Mean nearest-neighbour distance of NaCl (rock salt) as a function of share of Na replaced by K

The question here is at which share of Na replaced by K the mean nearest-neighbour distance of NaCl (rock salt) reaches 3.11 Å, within 0.02 Å. We answer it with calculations using PBEsol in VASP. Results can be looked up for the settings 0, 25, 50, 75 and 100 %, but not for any intermediate setting.

Starting at 25 %, we obtain 2.91 Å.

That is too low, and one run alone does not show which way to go, so a second run is made at 0 %. It gives 2.80 Å.

From a linear estimate based on the last two runs, the target should lie at about 70 %. Running at 75 %, the closest available setting, gives 3.06 Å.

Drawing a straight line through the last two results, we expect the target at about 89 %. The run at 100 %, the nearest setting we can use, gives 3.12 Å.

With this result the target of 3.11 Å is met, and the search ends.

The runs described so far are summarised below, in the order in which they were made.

| share replaced (%) | mean nearest-neighbour distance (Å) |
|---|---|
| 25 | 2.91 |
| 0 | 2.80 |
| 75 | 3.06 |
| 100 | 3.12 |